**Which biaxial strain in the (010) plane gives Sc4AlInFe2 (Pmmm) the wanted in-plane stress**

Target: an in-plane stress of -4.202 GPa for Sc4AlInFe2 (Pmmm), within 0.400 GPa. The biaxial strain in the (010) plane is varied. Runs use MACE-MPA-0 in MACE 0.3.16. Runs are available only at -2.4, -1.2, +1.2 and +2.4 %.

Run 1 at +1.2 % gives 1.786 GPa. The value so far is too high. Since more stretching needs more tensile stress, the next setting is -1.2 %. It gives -2.007 GPa. A linear estimate from the last two runs puts the target at about -2.6 %. The next run is at -2.4 %, the nearest setting. Result: -4.063 GPa. This meets the target of -4.202 GPa. No further runs.

Runs, in the order made:

| strain (%) | in-plane stress (GPa) |
|---|---|
| 1.2 | 1.786 |
| -1.2 | -2.007 |
| -2.4 | -4.063 |